# Matching a set density among crystals of two elements

Among 10 crystals of two elements, one with a density of 6.22 g/cm³, within 0.20 g/cm³, is sought. Each candidate gets its own PBE+D3(BJ) calculation in GPAW 26.7.0. The table gives the mean atomic mass of each candidate, known in advance.

| candidate | structure | mean atomic mass (u) |
|---|---|---|
| HgS | zinc blende | 116.33 |
| HfS2 | CdI2 type | 80.87 |
| CuO | NiAs type | 39.77 |
| TiSi2 | P6/mmm | 34.68 |
| GaP | wurtzite | 50.35 |
| MoP | WC type | 63.46 |
| AlCl | rock salt | 31.22 |
| SiO2 | R32 | 20.03 |
| YCu | CsCl type | 76.23 |
| PtS2 | CdI2 type | 86.40 |

Among crystals of two elements, a higher mean atomic mass has mostly gone with a higher density in earlier results, so that guides which candidate to try. Starting with GaP: 4.04 g/cm³. Since the value is too low, HfS2 is tried next for its higher mean atomic mass of 80.87 u. It gives 6.19 g/cm³. That matches the target of 6.22 g/cm³ within the tolerance. Search done after two runs.